Calculations with LDA (VWN) in FLEUR determine at which pressure the band gap of LiInPCl (R3m) comes to 0.561 eV within 0.030 eV. We relax all crystal structures with PBE+D3(BJ) before these calculations. The available settings are limited to 0, 2, 4 and 8 GPa.

Our starting point is 0 GPa, with a result of 0.893 eV. The result at the extreme setting exceeds the target, which leaves settings on a single side. Of these, 2 GPa is the next to run, and it returns 0.566 eV. The result meets the target of 0.561 eV within the tolerance, so the search stops after two runs.